The aim is to find, among 13 films that contain tin, one with an electron affinity of 3.893 eV, within 0.050 eV. We calculate the electron affinity for one candidate at a time with PBEsol in GPAW. Earlier calculations have already provided the band gap for all candidates. They are:

| candidate | crystal structure | film | band gap (eV) |
|---|---|---|---|
| Si2GeSn(11-20) | R3m | 8.1 Å, H-capped | 1.0 |
| Sn2Sb2Te4Se(010) | Cm | 12.2 Å | 0.3 |
| HfSnO4(100) | Cmmm | 10.2 Å | 1.2 |
| SnPb2TeSe2(100) | Imm2 | 4.4 Å | 0.9 |
| Sn4Pb2Te3Se3(110) | P2/m | 3.8 Å | 0.2 |
| SnPb2S3(001) | Immm | 12.4 Å | 0.6 |
| SiGe2Sn(010) | Fmm2 | 9.9 Å, H-capped | 0.5 |
| GeSnS2(010) | Cm | 7.8 Å | 0.8 |
| Si3Sn(11-20) | P3m1 | 4.0 Å, H-capped | 2.7 |
| SnS(010) | Pnma | 8.0 Å | 1.1 |
| SnPbOF2(100) | Pmmn | 8.0 Å | 2.6 |
| MgZn2SnO4(010) | – | 11 Å, Sn at the surface | 2.0 |
| Mg2ZnSnO4(110) | – | 8 Å, Sn at the surface | 1.8 |

Since earlier results for films that contain tin show a larger band gap mostly going with a smaller electron affinity, the search follows that pattern when choosing candidates.

1. The first candidate is Si3Sn(11-20), with an electron affinity of 2.822 eV.
2. The result is below the target, so the next candidate should have a smaller band gap. Mg2ZnSnO4(110), with 1.8 eV, comes out at 2.814 eV.
3. Against the rule of thumb, Mg2ZnSnO4(110) moved the result away from the target. The band gap clearly isn't the whole story, so the search goes on. Since that is too low, we pick GeSnS2(010), whose band gap is smaller at 0.8 eV. Its result is 3.862 eV.

That matches the target of 3.893 eV, so the search ends here.